Picking a crystal by its Fermi velocity: a look at crystals of space group Cmmm

Among 14 crystals of space group Cmmm, we calculate the Fermi velocity of one candidate at a time with PBE in FLEUR, looking for one within 0.20 ×10⁵ m/s of 4.75 ×10⁵ m/s. For the geometry, an earlier relaxation with PBEsol was used.

The mean atomic mass of every candidate is already known:

```
candidate,mean atomic mass (u)
Fe2CoPd,69
Nb3Ag,97
TiMo,72
NbMo,94
TiW3,150
NbW,138
AgMo3,99
NiCu,61
FeCoNi2,58
TiNbGe2,72
Fe2CoCu,59
TaMo3,117
Co2WMo,99
TiTa3,148
```

Previous results give us a rule of thumb for crystals of space group Cmmm. When their mean atomic mass is higher, their Fermi velocity is mostly higher too, and this guides the choice. First up is Fe2CoPd, and its Fermi velocity is 3.14 ×10⁵ m/s. That falls short of the target, which points to a higher mean atomic mass. The choice is Co2WMo, with a mean atomic mass of 99 u, and it comes out at 4.97 ×10⁵ m/s. Drawing a straight line through the last two points suggests a mean atomic mass of roughly 95 u. The nearest remaining candidate is NbMo (94 u), which gives 7.83 ×10⁵ m/s. So NbMo went the wrong way. The rule of thumb does not always hold, and the mean atomic mass is only part of the picture. To bring the result down, the search picks a crystal with a lower mean atomic mass: TiMo (72 u). It gives 4.64 ×10⁵ m/s. That matches the target of 4.75 ×10⁵ m/s, so this crystal is the one the search was after.